Selecting among crystals of three elements by band gap

This part of the data set looks for a crystal among 14 crystals of three elements whose band gap is 4.939 eV, to within 0.200 eV. Candidates are calculated one after the other with HSE06 in VASP. The crystal structures used here had already been relaxed with PBEsol before these calculations were run.

Before any calculation of the target property, the mean atomic mass of every candidate was already available, as listed below.

| candidate | structure | mean atomic mass (u) |
|---|---|---|
| Hf3SnO8 | P3m1 | 65 |
| Cd2TeSe | Pmc2_1 | 108 |
| Cd2SO | P-4m2 | 68 |
| TiSi3O8 | P-3m1 | 22 |
| Zn4Te3S | P-43m | 85 |
| Hf2VN3 | P2/m | 75 |
| Mg2Pd3O8 | P6_3mc | 38 |
| Pb5Te4Se | R-3m | 163 |
| ZnSiN2 | Pna2_1 | 30 |
| Al3As2P | I-4m2 | 44 |
| MgOsO3 | R-3 | 53 |
| GaSbN2 | P3m1 | 55 |
| ScGaN2 | R-3m | 36 |
| ZnPb3Se4 | P3m1 | 125 |

In earlier results for crystals of three elements, a smaller band gap mostly appears together with a higher mean atomic mass, and the search used this relation to decide which candidates to calculate.

The first candidate is Mg2Pd3O8, which gives 2.514 eV.

The value falls short, so TiSi3O8 is calculated next, as its mean atomic mass of 22 u is lower. This gives 4.805 eV.

This crystal is the one that was looked for, and the search stopped here.